To find the pressure at which HfSnPb2O6 (P4/mmm) has a lattice parameter a of 4.0257 Å (within 0.0030 Å), I ran a series of PBEsol calculations in VASP 6.6.1. The available settings are limited to 0, 2.5, 5 and 10 GPa, so the answer has to be taken from among these.

At 0 GPa, the calculation gives 4.0969 Å. Because pressure usually shortens the lattice parameters, and the current value is too high, the appropriate next step is 2.5 GPa. The run there gives 4.0775 Å. Linearly, the target would be reached at about 9.2 GPa. The nearest setting available is 10 GPa, and it yields 4.0269 Å. That is close enough to the target of 4.0257 Å, and the search concludes after three runs.

Below is a summary of every run mentioned above, listed in the order in which it was made.

```
pressure (GPa)   a (Å)
0               4.0969
2.5             4.0775
10              4.0269
```